We want to find the share of K replaced by Cs at which K6ZnSe4 (P6_3mc) has a density of 3.995 g/cm³, to within 0.070 g/cm³. The calculations are done with PET-OMat-S in UPET 0.3.1. In this protocol, the allowed settings are fixed to 0, 25, 50, 83.3 and 100 %. Intermediate settings cannot be run.

We begin with 25 %, which yields 3.204 g/cm³. This is too low, and one point alone does not tell us which way to move. The second run, at 0 %, gives 2.785 g/cm³.

From a linear estimate through the two most recent runs, the target should lie at about 72 %. The next run is at 83.3 %, the nearest available setting, and gives 3.990 g/cm³. Since this value is within the tolerance, we stop here, after three runs.